Searching over the pressure to reach a target product of resistivity and mean free path for TaB2 (P6/mmm)

In this example we wanted to know at which pressure the product of resistivity and mean free path of TaB2 (P6/mmm) reached 5.644 ×10⁻¹⁶ Ω m², within 0.007 ×10⁻¹⁶ Ω m². We answered this with r2SCAN calculations in the unnamed plane-wave code. We restricted ourselves to 0, 2, 4 and 8 GPa, because no calculations could be carried out at any other setting.

We started at 0 GPa and got 5.726 ×10⁻¹⁶ Ω m². We had started at one end of the range, and the result there was already too high. Because no setting lay further out on that side, the search could only continue in the other direction. The next run used 2 GPa and returned 5.701 ×10⁻¹⁶ Ω m².

Using a linear estimate from the last two runs, we expected the target at about 6.6 GPa. The run at 8 GPa, the nearest available setting, gave 5.584 ×10⁻¹⁶ Ω m². A linear estimate from the last two runs put the target near 4.9 GPa. We used 4 GPa, the closest setting we could take, and obtained 5.648 ×10⁻¹⁶ Ω m². That was close enough, and the search ended here.